### Identifying crystals of the Cu3Au type with a target maximum zone-centre phonon frequency without LO shift

From a pool of 12 crystals of the Cu3Au type, one candidate at a time is calculated with r2SCAN in GPAW, with the goal of finding a maximum zone-centre phonon frequency without LO shift of 263.51 cm⁻¹ to within 5.00 cm⁻¹. For each candidate, the volume per atom is already available from earlier calculations and is reported below.

```
candidate,volume per atom (Å³)
Cu3Pt,12.629
AlIr3,14.102
LaSn3,27.620
LiHg3,22.035
LiAl3,16.036
Ti3Au,16.707
ZrGa3,17.050
CaPb3,29.622
GaIr3,14.261
InIr3,15.473
YSn3,25.868
Pt3Sn,16.391
```

Among crystals of the Cu3Au type, previous calculations show that a larger volume per atom generally accompanies a lower maximum zone-centre phonon frequency without LO shift. The selection is informed by this correlation.

1. CaPb3 is calculated first and gives 150.77 cm⁻¹.
2. With the value too low, a smaller volume per atom is sought, and LiHg3 (22.035 Å³) is selected. It returns 170.78 cm⁻¹.
3. Since the result lies below the target, the next candidate should have a smaller volume per atom. The choice is AlIr3 (14.102 Å³), giving 261.58 cm⁻¹.

This crystal therefore meets the criterion of 263.51 cm⁻¹, and the search concludes after three runs.